For LuVO4 (I4_1/amd), the biaxial strain in the (001) plane is adjusted until the mean nearest-neighbour distance comes to 1.805 Å, within 0.001 Å. The mean nearest-neighbour distance is calculated with PBEsol in the unnamed code. Runs are available only at 0, +0.8, +1.6 and +2.4 %.

Starting at 0 %, the calculation gives 1.794 Å.
So far the result is too low. Because stretching a crystal usually moves its atoms apart, the search moved to +0.8 %. That run gave 1.800 Å.
A linear estimate from the last two runs puts the target near +1.47 %. The closest setting is +1.6 %, which gives 1.805 Å.
This is within the tolerance of the target, so the search stops.

The runs are summarized in the table below. They appear in the order in which they were carried out.

| strain (%) | mean nearest-neighbour distance (Å) |
|---|---|
| 0 | 1.794 |
| 0.8 | 1.800 |
| 1.6 | 1.805 |